Band gap of Cs4Br3Cl (Cmmm) as a function of biaxial strain in the (001) plane

For Cs4Br3Cl (Cmmm), we searched for the biaxial strain in the (001) plane at which the band gap equals 4.36 eV to within 0.01 eV, using PBE as implemented in GPAW. Only the settings -1.5, -1, -0.5 and 0 % are accessible in these calculations.

The search begins at −1 %, with a result of 4.42 eV. The result is too high, but with only one point the direction of change is unknown. A second run at −0.5 % gives 4.40 eV. The last step went in the right direction but not far enough, so the next run goes further, to 0 %. It gives 4.35 eV. The result falls within the tolerance, which completes the search after three runs.